A work function of 4.540 eV, with a tolerance of 0.080 eV, is to be found among 14 films with (100) faces that contain antimony. Each candidate is calculated separately with PBE in VASP 6.6.1. Earlier calculations provide mean nearest-neighbour distance for all candidates, as summarised below.

| candidate | crystal structure | film | mean nearest-neighbour distance (Å) |
|---|---|---|---|
| GaSb(100) | I-4m2 | 8.3 Å | 2.8471 |
| Ni2Sb3P(100) | – | 10 Å, P at the surface | 2.3901 |
| La4BiSb(100) | I4mm | 7.0 Å | 3.3201 |
| Ga2SbAsP2(100) | Imm2 | 7.8 Å | 2.4654 |
| SrCu2Sb2(100) | P4/nmm | 9.2 Å | 2.7563 |
| LaSbTe(100) | P4/nmm | 11.1 Å | 3.1470 |
| RuSb2(100) | Pnnm | 9.0 Å | 2.5922 |
| SnSb(100) | I-4m2 | 6.1 Å | 3.1059 |
| Ba4BiSb(100) | I4mm | 8.0 Å | 3.5782 |
| MgAgSb(100) | P4/nmm | 11.1 Å | 2.8491 |
| NiSb2(100) | Pnnm | 7.8 Å | 2.4838 |
| BiSbTe3(100) | Immm | 9.1 Å | 2.9106 |
| SnPb2Sb3(100) | – | 9 Å, Pb at the surface | 3.0597 |
| Ni3Sb(100) | Pmmn | 8.6 Å | 2.5683 |

Since earlier results for films with (100) faces that contain antimony show that a smaller work function is mostly found together with a larger mean nearest-neighbour distance, the candidates were chosen accordingly. For LaSbTe(100), taken as the first candidate, 4.359 eV is obtained. The value is too low. A candidate with a smaller mean nearest-neighbour distance, SnSb(100) at 3.1059 Å, was calculated next and yields 3.875 eV. For SnSb(100), the result went the wrong way despite its mean nearest-neighbour distance. Other factors besides mean nearest-neighbour distance clearly play a part, so further candidates are calculated. As the result is below the target, SrCu2Sb2(100) was chosen next for its smaller mean nearest-neighbour distance (2.7563 Å). This gives 4.017 eV. To bring the result up, Ga2SbAsP2(100) was tried, having a smaller mean nearest-neighbour distance of 2.4654 Å. It gives 4.869 eV. Taking the last two results as a straight line, the target corresponds to a mean nearest-neighbour distance of roughly 2.5777 Å. Ni3Sb(100) (2.5683 Å) is the nearest remaining candidate, and 4.670 eV is obtained for it. A linear estimate from the last two results places the target near a mean nearest-neighbour distance of 2.6355 Å. The closest remaining candidate is RuSb2(100), at 2.5922 Å, which gives 4.551 eV. This crystal meets the tolerance and is the one that was looked for.